**Picking one of the crystals that contain aluminium by its effective hole mass**

Here the question was which of 14 crystals that contain aluminium reaches an effective hole mass of 0.24 mₑ, to within 0.06 mₑ. The candidates were done one after another with PBE in VASP 6.6.1.

Earlier calculations give the band gap for every candidate, listed here:

```
candidate           band gap (eV)
Al2AsP (P2_13)               0.70
Al2Ga4Sb2AsP3 (Cm)           0.40
Al6GaSb7 (R3m)               0.60
Al4Bi3AsO12 (R3m)            2.68
AlN (P6_3/mmc)               3.22
Sc2Al3InN6 (C2/m)            1.97
Al3InSb2AsP (Pmm2)           0.47
Al4GaP5 (I-4m2)              1.63
Al3Ga2Sb5 (Cm)               0.58
Y2ScAl3N6 (Pmmm)             0.82
Al2BAsN4 (Pm)                1.31
Al2GeSnO6 (R3)               1.10
Y4Sc2AlInN8 (Pm)             0.64
AlInS3 (R3c)                 1.38
```

The choice is guided by earlier results for crystals that contain aluminium: in those, a larger band gap mostly came with a larger effective hole mass.

I started with Al3InSb2AsP, which gives 0.15 mₑ.

This is less than the target, which points toward a larger band gap. Al6GaSb7, with 0.60 eV, gives 0.13 mₑ.

The result for Al6GaSb7 moved away from the target, against the rule of thumb, so the band gap is not all that counts. The search goes on. Since the value falls short, the next candidate is Al2AsP, whose band gap of 0.70 eV is larger. The result is 0.21 mₑ.

This is close enough to the target of 0.24 mₑ, so the search ends here, after three runs.